Selecting from sulfur-doped crystals by change in volume per atom

Among 15 sulfur-doped crystals, which one has a change in volume per atom of 3.108 % (within 0.200 %)? We compute candidates singly with r2SCAN in VASP.

For each candidate, the table gives the distance to the site's neighbours known from earlier calculations.

```
candidate,crystal structure,defect,mean distance to neighbours (Å)
RbKIBr,P4/mmm,"S-doped, cell of 32 atoms",3.3737
YSc5N6,P2/m,"S-doped, cell of 24 atoms",2.4496
Zr3HfCN3,R3m,"S-doped, cell of 32 atoms",2.5066
AlCuO2,P6_3/mmc,"S-doped, cell of 32 atoms",2.1594
ZrHf3C2N2,I4/mmm,"S-doped, cell of 32 atoms",2.4707
ReB2,P6_3/mmc,"S-doped, cell of 24 atoms",2.0270
VC,rock salt,"S-doped, cell of 32 atoms",2.3096
PtAs2,Pa-3,"S-doped, cell of 24 atoms",2.4778
BN,wurtzite,"S-doped, cell of 36 atoms",1.7957
Hf4CN3,Pm-3m,"S-doped, cell of 32 atoms",2.4472
WP2,Cmc2_1,"S-doped, cell of 36 atoms",2.1561
Re2C,P6_3/mmc,"S-doped, cell of 24 atoms",2.2709
ZrSe2,Pca2_1,"S-doped, cell of 24 atoms",2.7233
SiC,zinc blende,"S-doped, cell of 54 atoms",2.1976
GeSn2Te2Se,P3m1,"S-doped, cell of 24 atoms",3.1100
```

Earlier results for sulfur-doped crystals show that those with a larger distance to the site's neighbours mostly have a smaller change in volume per atom. We use this to guide the choice.

First we compute S-doped PtAs2 and find a change in volume per atom of 0.117 %. We need a smaller distance to the site's neighbours and take S-doped ReB2, with 2.0270 Å. It returns 3.124 %. That matches the target 3.108 % within the tolerance, and the search stops at this crystal after two runs.